This search covers 11 cadmium-doped crystals that contain boron. The target change in volume per atom is 2.675 %, within 0.100 %. Candidates are calculated one after the other with PBEsol in VASP 6.6.1.

Table: distance to the site's neighbours for each candidate, from earlier calculations.

| candidate | crystal structure | defect | mean distance to neighbours (Å) |
|---|---|---|---|
| AlB2 | P6/mmm | Cd-doped, cell of 24 atoms | 2.4803 |
| BAs | zinc blende | Cd-doped, cell of 54 atoms | 2.3906 |
| Mg2WB6 | P6/mmm | Cd-doped, cell of 36 atoms | 2.5654 |
| Cr2AlB2 | Cmmm | Cd-doped, cell of 25 atoms | 2.3584 |
| BN | zinc blende | Cd-doped, cell of 54 atoms | 1.9360 |
| AlMoB | Cmcm | Cd-doped, cell of 30 atoms | 2.4748 |
| AlB2N3 | I-4m2 | Cd-doped, cell of 30 atoms | 2.0463 |
| InBP2 | P3m1 | Cd-doped, cell of 36 atoms | 2.4510 |
| GaBO3 | R-3c | Cd-doped, cell of 40 atoms | 2.2054 |
| AlGaB2N4 | R3m | Cd-doped, cell of 32 atoms | 2.0755 |
| MgHfB4 | Pmmm | Cd-doped, cell of 24 atoms | 2.5542 |

The choice uses a trend seen before in cadmium-doped crystals that contain boron. Crystals of this kind with a larger distance to the site's neighbours mostly have a smaller change in volume per atom. The first candidate, Cd-doped BN, gives 5.017 %. The result is too high. Next is a crystal with a larger distance to the site's neighbours: Cd-doped Cr2AlB2, with 2.3584 Å. It gives 2.693 %. The result is within the tolerance. This crystal is the answer. The search took two runs.